**Finding the biaxial strain in the (001) plane at which RuSb2 (Pnnm) reaches a target volume per atom**

At which biaxial strain in the (001) plane does the volume per atom of RuSb2 (Pnnm) reach 21.352 Å³, within 0.080 Å³? I answer this with PET-MAD-S 1.6+D3(BJ) calculations in UPET 0.3.1. I can run calculations only at the following settings: -2.4, -1.2, 0, +1.2 and +2.4 %.

Starting at 0 %, I get 21.186 Å³. The value so far is too low. Since stretching a crystal usually gives it more volume, I moved to +2.4 %, which gives 22.003 Å³. The results at 0 % and +2.4 % bracket the target. I try +1.2 % in between and get 21.594 Å³. I stop here without a hit. The target, 21.352 Å³, falls between the results for the adjacent settings 0 % and +1.2 %, and neither result is close enough. I record 0 % as the closest, with 21.186 Å³, and a linear estimate of about +0.5 % for the point where 21.352 Å³ would be reached.

All runs from this brief appear below in the order in which they were made.

```
strain (%)  volume per atom (Å³)
0                         21.186
2.4                       22.003
1.2                       21.594
```